## A target ionisation energy among films that contain phosphorus

The task: find one of 11 films that contain phosphorus whose ionisation energy is 5.2 eV, within 0.1 eV. We calculate candidates one by one with r2SCAN in VASP 6.6.1.

We already know the band gap of every candidate from earlier calculations. Here they are.

| candidate | crystal structure | film | band gap (eV) |
|---|---|---|---|
| Al2AsP(100) | Pmn2_1 | 9.8 Å | 2.12 |
| AlIn2SbP2(010) | Imm2 | 4.3 Å | 1.25 |
| AlGa2InP4(010) | Cm | 7.8 Å | 2.04 |
| Cd2PCl(11-20) | P3m1 | 4.3 Å | 2.21 |
| Al2Ga2AsP3(010) | Cm | 3.9 Å | 2.33 |
| AlGaInP3(010) | Cm | 5.9 Å | 0.91 |
| GaInP2(11-20) | R3m | 6.0 Å | 0.81 |
| AlGa3PN3(010) | Cm | 8.3 Å | 1.62 |
| Al2In2P3N(11-20) | P3m1 | 7.7 Å | 1.47 |
| AlB3P2N2(010) | Cm | 7.6 Å | 1.05 |
| In3P2N(11-20) | P3m1 | 5.9 Å | 0.76 |

Earlier results for films that contain phosphorus show that those with a larger band gap mostly have a higher ionisation energy. We use this to guide the choice. Candidate one is Al2AsP(100). The calculation gives 5.9 eV. Too high. AlB3P2N2(010) has a smaller band gap, 1.05 eV. Its result is 5.0 eV. We draw a straight line through the last two points. It predicts the target near a band gap of 1.29 eV. The closest remaining candidate is AlIn2SbP2(010) (1.25 eV). Its result is 4.7 eV. AlIn2SbP2(010) breaks the rule of thumb. Its result moves away from the target. The band gap alone does not decide. We continue. We need a higher value, so we move to a larger band gap. AlGa2InP4(010) has 2.04 eV and gives 5.8 eV. The last two results give a linear estimate: a band gap of about 1.61 eV. We take AlGa3PN3(010), at 1.62 eV, as the nearest remaining candidate. It gives 5.3 eV. This is within the tolerance of the target, and the search stops after five runs.